Finding the biaxial strain in the (001) plane that gives Zr3HfO8 (P-4m2) the wanted volume per atom

The question here is what biaxial strain in the (001) plane brings the volume per atom of Zr3HfO8 (P-4m2) to 11.57 Å³, to within 0.02 Å³. Calculations with PBE in GPAW answer it. For this check, the available settings are -0.8, 0, +0.8 and +1.6 %, so the answer has to come from one of those.

Starting at 0 % gives 11.41 Å³. Stretching a crystal usually gives it more volume. Given that the value is too low, +1.6 % is the sensible next setting, and it gives 11.71 Å³. Drawing a straight line through the last two results puts the target near +0.85 %. I ran the nearest setting, +0.8 %, and got 11.56 Å³. Close enough to the target of 11.57 Å³. Done after three runs.